# Search for a target formation energy among crystals that contain titanium

Which of 11 crystals that contain titanium has a formation energy of -2.7757 eV/atom, within 0.1000 eV/atom? The formation energy is calculated for one candidate at a time with r2SCAN+rVV10 in the unnamed code. The mean nearest-neighbour distance of each candidate, known from earlier calculations, is listed below.

```
candidate,mean nearest-neighbour distance (Å)
CaTi2PbO6 (P4mm),1.9970
TiCoF6 (P4/mmm),1.8738
Zr2TiSnN4Cl4 (Fmm2),2.1996
HfTiSi2Ge2 (F222),2.6244
HfTi2Se6 (P-31m),2.5745
HfTiTe2Se2 (P3m1),2.6806
Hf2TiC3 (I4/mmm),2.2183
Ti5Ru3 (P4/mmm),2.6366
ZrTi2Pb3O9 (Cmmm),2.0873
Ti2CS2 (I4/mmm),2.2308
Ti3Pb2O8 (C2/m),1.9963
```

In earlier results for crystals that contain titanium, those with a larger mean nearest-neighbour distance mostly showed a higher formation energy. Candidates are chosen with this in mind.

The first calculation, of HfTiSi2Ge2, yields -0.4539 eV/atom. To lower the result, TiCoF6, with a smaller mean nearest-neighbour distance of 1.8738 Å, is calculated next: -3.0874 eV/atom. The last two results, joined by a straight line, point to a mean nearest-neighbour distance near 1.9626 Å. Among those left, Ti3Pb2O8 at 1.9963 Å is closest, and it gives -2.7502 eV/atom. This crystal meets the criterion, and the search concludes after three runs.